# Locating a target defect formation energy among nitrogen vacancies

Using PET-OMat-S in UPET, candidates from 13 nitrogen vacancies are calculated one after another to find a defect formation energy of 3.1 eV, within 0.1 eV. Each candidate's maximum shift of a host atom, known from earlier calculations, appears in the following table.

| candidate | crystal structure | defect | max. shift of a host atom (Å) |
|---|---|---|---|
| TiMo3N4 | P-6m2 | N vacancy (next to 3 Mo and 3 Ti), cell of 31 atoms | 0.070 |
| Al5GaN6 | Cm | N vacancy (site 4 of 6), cell of 23 atoms | 0.122 |
| Si4GeSnN8 | Pm | N vacancy (site 2 of 8), cell of 27 atoms | 1.228 |
| Sn3N4 | P31c | N vacancy (site 1 of 4), cell of 27 atoms | 0.166 |
| BN | Cmc2_1 | N vacancy, +1% biaxial strain in the (11-20) plane, cell of 31 atoms | 0.067 |
| HfTi4N5 | C2/m | N vacancy (next to 2 Hf and 4 Ti), cell of 29 atoms | 0.109 |
| ZrTiN2 | P4/mmm | N vacancy (next to 2 Ti and 4 Zr), cell of 31 atoms | 0.110 |
| Si2Ge3SnN8 | R3m | N vacancy (next to 2 Ge and 2 Si), cell of 27 atoms | 0.194 |
| MgGeN2 | R3m | N vacancy (next to 3 Ge and 1 Mg), cell of 27 atoms | 0.048 |
| AlIn3N4 | R3m | N vacancy (site 3 of 4), cell of 31 atoms | 0.161 |
| Zr3N4 | Fd-3m | N vacancy, cell of 27 atoms | 0.067 |
| AlGaInN3 | Cm | N vacancy (next to 1 Ga and 3 In), cell of 35 atoms | 0.185 |
| GaIn2N3 | P3m1 | N vacancy (site 3 of 6), cell of 35 atoms | 0.303 |

Among nitrogen vacancies, a larger maximum shift of a host atom has mostly gone with a lower defect formation energy in earlier results. The choice of candidates follows this trend. First in line is the N vacancy in Si2Ge3SnN8, whose defect formation energy is 2.7 eV. The value lies below the target, so the search turns to a smaller maximum shift of a host atom and takes the N vacancy in TiMo3N4, at 0.070 Å. This gives 3.1 eV. This crystal is the one the search was looking for, found after two runs.